### Search among crystals of space group Cmmm for a target transverse speed of sound

Among 11 crystals of space group Cmmm, I searched for one with a transverse speed of sound within 0.100 km/s of 5.014 km/s, calculating the candidates one at a time with r2SCAN in the unnamed plane-wave code.

The mean atomic mass of each candidate is already known and is listed below.

```
candidate   mean atomic mass (u)
TiGeO4                        31
ZrW                          138
VWSi4                         58
LaWO4                         64
ZrTa                         136
WMoSi4                        65
CoIr2Sn3                     133
Cs2Rb3KBr6                    87
In3Pb                        138
Mg7ZnSe8                      54
TiMo3                         84
```

I relied on a trend seen in earlier results for crystals of space group Cmmm: where the mean atomic mass is higher, the transverse speed of sound mostly falls.

The first candidate is VWSi4, and its transverse speed of sound comes out as 4.889 km/s. Since the result is too low, the next candidate has a lower mean atomic mass. I chose Mg7ZnSe8 (54 u), which gives 3.172 km/s. Here the result for Mg7ZnSe8 went against the rule of thumb, away from the target. Since the mean atomic mass does not settle it, the search continues. Since the result is too low, the next candidate has a lower mean atomic mass. I chose TiGeO4 (31 u), which gives 5.086 km/s. This is the crystal sought, with a value that matches 5.014 km/s within the tolerance.